### Searching among crystals that contain selenium for a chosen Debye temperature

Which of 10 crystals that contain selenium has a Debye temperature of 227.1 K, within 5.0 K? The Debye temperature is calculated with PET-MAD-S 1.6 in UPET, one candidate at a time.

Each candidate's volume per atom is known from earlier work of this kind and is shown in the following table.

| candidate | structure | volume per atom (Å³) |
|---|---|---|
| BaSeS | Cc | 31.77 |
| Pt2Te2SeS | Pm | 23.47 |
| Cd5TeSe4 | I-4m2 | 30.06 |
| Al2Se3 | R-3c | 20.57 |
| Pb2SeS | Fd-3m | 28.13 |
| MgZnSe2 | R-3m | 19.74 |
| SnPb3Te2Se2 | R3m | 31.84 |
| Mg2Ag4GeSnSe8 | C2 | 26.59 |
| Sn2Pb2SeS3 | P4/mmm | 26.52 |
| Cs2TiAg2Se4 | P4_2/mcm | 30.60 |

Among crystals that contain selenium, previous calculations indicate that a larger volume per atom usually goes with a lower Debye temperature. This trend informs which candidate to examine next.

The search starts with MgZnSe2, which gives 303.0 K. With the value above the target, Sn2Pb2SeS3 is chosen for its larger volume per atom of 26.52 Å³. Its result is 227.5 K. This crystal fulfils the requirement, and no further candidates need to be examined.